**Finding the biaxial strain in the (0001) plane that gives Mg2TiGeO6 (R3) the wanted mean nearest-neighbour distance**

Goal: find the biaxial strain in the (0001) plane at which Mg2TiGeO6 (R3) has a mean nearest-neighbour distance of 1.8712 Å, give or take 0.0010 Å. Method: LDA in VASP 6.6.1. The runs are limited to the following settings: -3, -2, -1 and 0 %.

The first calculation, at -1 %, gives 1.8799 Å. The value so far is too high. Since stretching a crystal usually moves its atoms apart, the next run goes to -3 %, which gives 1.8632 Å.

A straight line through the last two runs reaches the target at about -2.0 %. The nearest available setting is -2 %, which gives 1.8713 Å. That meets the target of 1.8712 Å within the tolerance. The search is finished.